### Screening crystals that contain indium by band gap

Using HSE06 in VASP, we calculate the band gap of 13 crystals that contain indium one at a time until one lies within 0.080 eV of 0.692 eV. Before the calculations, each structure was relaxed using r2SCAN. The mean atomic mass of every candidate is already known and is listed below.

```
candidate              mean atomic mass (u)
InAgSe2 (I4_1/amd)                     95.2
Al2GaInP4 (P3m1)                       45.3
InAlN2 (P3m1)                          42.5
Ga2In3Sb5 (C2)                        109.3
In5BN6 (P31m)                          55.7
AlGa2InSb4 (Amm2)                      96.0
Al2In3AsN4 (R3m)                       52.9
ScInO3 (R32)                           41.6
ZnInBiTe (R3m)                        129.2
AlIn2B2Sb5 (C222_1)                    88.7
ZrInAu (half-Heusler)                 134.3
In5AsP4 (Imm2)                         77.3
Ga3In2N5 (R3m)                         50.9
```

Within crystals that contain indium, earlier results show that the band gap is mostly smaller when the mean atomic mass is higher. Candidates are chosen with this in mind.

We start with ZnInBiTe and obtain a band gap of 0.000 eV.

The result falls short of the target. We pick a crystal with a lower mean atomic mass, Ga2In3Sb5 at 109.3 u, and obtain 0.446 eV.

The last two results, joined by a straight line, point to a mean atomic mass near 98.3 u. Running AlGa2InSb4, whose mean atomic mass of 96.0 u is the nearest among those left, gives 0.716 eV.

This is the crystal the search was looking for.